I want to find which of the 9 crystals of space group I-4m2 reaches a band gap of 5.24 eV, within 0.10 eV. To answer this I calculate one candidate at a time with G0W0@r2SCAN in VASP. I did not relax the structures in this step. They had been relaxed with HSE06 beforehand. Known values of the mean atomic mass for all candidates:

| candidate | mean atomic mass (u) |
|---|---|
| GaInAsP | 73 |
| Al2CuAsSe2 | 58 |
| Zr2SiGeO8 | 34 |
| Al2CuAsTe2 | 75 |
| SiGeSn2O8 | 39 |
| TiSnO4 | 38 |
| ZrSiGeSnO8 | 37 |
| Al2CuAsS2 | 43 |
| HfTiO4 | 48 |

Earlier results for crystals of space group I-4m2 show that those with a higher mean atomic mass mostly have a smaller band gap. This relation guides the choice among the candidates.

1. The first calculation, for Al2CuAsS2, gives a band gap of 1.73 eV.
2. Below the target, so next comes Zr2SiGeO8, whose mean atomic mass is lower at 34 u. It gives 6.92 eV.
3. The straight line through the last two results meets the target near a mean atomic mass of 37 u, so I ran ZrSiGeSnO8, whose mean atomic mass of 37 u is the closest left. It gives 5.29 eV.

That is within tolerance of the target, so this is the crystal the search was for.